Which of 10 bismuth-doped crystals has a substitution energy of 3.899 eV, within 0.200 eV? We calculate the substitution energy one candidate at a time with r2SCAN+D3(BJ) in the unnamed code.

The change in volume per atom of each candidate is known from earlier calculations, as listed below.

```
candidate,crystal structure,defect,change in volume (%)
Si3SnO8,Immm,"Bi-doped, cell of 48 atoms",2.00
HfS3,P2_1/m,"Bi-doped, cell of 32 atoms",2.78
Te6Br2O11,Cmcm,"Bi-doped, cell of 38 atoms",0.93
NbWSe4,P-6m2,"Bi-doped, cell of 24 atoms",5.59
SbTe,P-3m1,"Bi-doped, cell of 48 atoms",0.37
HfPtTe2Se2,P3m1,"Bi-doped, cell of 24 atoms",-1.40
MgSe,rock salt,"Bi-doped, cell of 54 atoms",1.47
WSeS,P-6m2,"Bi-doped, cell of 24 atoms",2.45
SiTe2,CdI2 type,"Bi-doped, cell of 54 atoms",-0.17
BaAu2SnS4,C222_1,"Bi-doped, cell of 32 atoms",0.34
```

The choice is guided by earlier results for bismuth-doped crystals: those with a larger change in volume per atom mostly have a higher substitution energy.

We start with Bi-doped Te6Br2O11, whose substitution energy comes out as 0.298 eV. Since the value lies below the target, we turn to Bi-doped NbWSe4, whose change in volume per atom is larger at 5.59 %. It gives 3.985 eV. This is the crystal sought, found after two runs.